This search examines 11 crystals that contain fluorine for a minimum direct gap of 4.2 eV, with a tolerance of 0.2 eV. Each candidate is calculated individually with PW91, using GPAW. The calculations were performed on structures that had been relaxed with PBE beforehand. For all candidates, the mean atomic mass is available in advance, as shown below.

| candidate | mean atomic mass (u) |
|---|---|
| CaLiAlF6 (P-31c) | 20.9 |
| InF3 (ReO3 type) | 43.0 |
| RbAsF6 (R-3) | 34.3 |
| PIF4 (P4/nmm) | 39.0 |
| AgAuF4 (I4/mcm) | 63.5 |
| NaAuF4 (I4/mcm) | 49.3 |
| CsCdF3 (cubic perovskite) | 60.5 |
| KAuF4 (I4/mcm) | 52.0 |
| NaHClF (R3m) | 19.6 |
| Sr3PbF8 (Cmmm) | 51.8 |
| SrF2 (fluorite) | 41.9 |

Among crystals that contain fluorine, a higher mean atomic mass has in earlier results mostly gone with a smaller minimum direct gap, and the selection is guided accordingly.

Starting with NaHClF, one obtains a minimum direct gap of 4.8 eV.

This is too high, so a crystal with a higher mean atomic mass is taken next. The choice is CaLiAlF6, with a mean atomic mass of 20.9 u, and it gives 7.7 eV.

For CaLiAlF6 the result departs from the target rather than approaching it. The mean atomic mass therefore cannot be the sole guide, and further candidates are examined. Since the result is too high, the search moves to a higher mean atomic mass. The candidate InF3, whose mean atomic mass is 43.0 u, gives 4.1 eV.

Accordingly, this is the crystal sought, and the search is concluded.